For HgPI2N (Amm2), we searched for the pressure at which the density equals 6.22 g/cm³ to within 0.06 g/cm³, using optB88-vdW as implemented in CP2K 2026.2. The setting can take only the values 0, 1, 2, 3 and 4 GPa, and no other values were available for the calculations.

At 0 GPa, the first calculation yields 5.01 g/cm³. Our value is too low. We know that pressure raises the density, so the next setting to try is 1 GPa, and it yields 5.44 g/cm³. A straight line through the last two runs reaches the target at about 2.8 GPa. The nearest available setting is 3 GPa, which gives 5.99 g/cm³. The linear estimate based on the last two runs is about 3.8 GPa. At 4 GPa, the nearest setting available, the result is 6.20 g/cm³. That result lies within the tolerance, so the search stops after four runs.